The aim is to find the share of Ag replaced by K that gives AgBr (rock salt) a lattice parameter a of 6.58 Å, to within 0.04 Å. Runs with PBEsol in Quantum ESPRESSO 7.5 settle the question. Runs are available only at the following settings: 0, 25, 50, 75 and 100 %.

Starting at 50 %, the calculation gives 6.07 Å.

Too low so far. To find out which way to move, a second run is done at 100 %, with a result of 6.55 Å.

That is within the tolerance of the target, so the search ends after two runs in total.